Searching over pressure for a target lattice parameter a in HfAlPd2 (Heusler)

The task is to find the pressure at which HfAlPd2 (Heusler) has a lattice parameter a of 6.261 Å. A result within 0.008 Å counts. We use LDA in GPAW. We can only run the calculation at a fixed set of settings. These are 0, 4, 8 and 16 GPa.

Run one, at 0 GPa, gives 6.302 Å. Physics tells us that pressure usually shortens the lattice parameters. The value is too high, so we step to 8 GPa. The result is 6.220 Å. Draw a straight line through the last two runs. It reaches the target at about 4.0 GPa. The nearest available setting is 4 GPa. It gives 6.259 Å. This is close enough to the target of 6.261 Å. We stop here.

The runs above are summarised below. Read the table from top to bottom to follow the order of work.

| pressure (GPa) | a (Å) |
|---|---|
| 0 | 6.302 |
| 8 | 6.220 |
| 4 | 6.259 |